Finding the pressure that gives CuSn (NiAs type) a wanted maximum zone-centre phonon frequency without LO shift

For CuSn (NiAs type), we search for the pressure that yields a maximum zone-centre phonon frequency without LO shift of 252.69 cm⁻¹, allowing a deviation of 2.00 cm⁻¹. Each trial is a calculation with r2SCAN in the unnamed code. For this question we are restricted to runs at 0, 2, 4 and 6 GPa.

We begin at 2 GPa, where the calculation yields 242.23 cm⁻¹. Because the value falls short of the target and one point alone does not reveal the trend, we add a run at 0 GPa, which yields 231.11 cm⁻¹. A linear estimate from the last two runs places the target at roughly 3.9 GPa, so the next run is at the nearest available setting, 4 GPa. It gives 252.56 cm⁻¹. Since this is within the tolerance, no further runs are needed, and the search ends after three runs.

The following table brings together all of these runs and keeps them in the order in which they were made.

| pressure (GPa) | max. phonon at Γ, no LO shift (cm⁻¹) |
|---|---|
| 2 | 242.23 |
| 0 | 231.11 |
| 4 | 252.56 |